Tuning the lattice parameter c of MgPbSeS (Pm) by pressure

At which pressure does the lattice parameter c of MgPbSeS (Pm) come to 11.556 Å, within 0.010 Å? We answer this with rev-vdW-DF2 calculations in VASP 6.6.1. Calculations are available only at 0, 1, 2 and 4 GPa.

The first run, at 0 GPa, gives 11.609 Å. The value so far is too high. Since pressure usually shortens the lattice parameters, the next run used 1 GPa, which gave 11.553 Å. This result lies within the tolerance, which ends the search after two runs.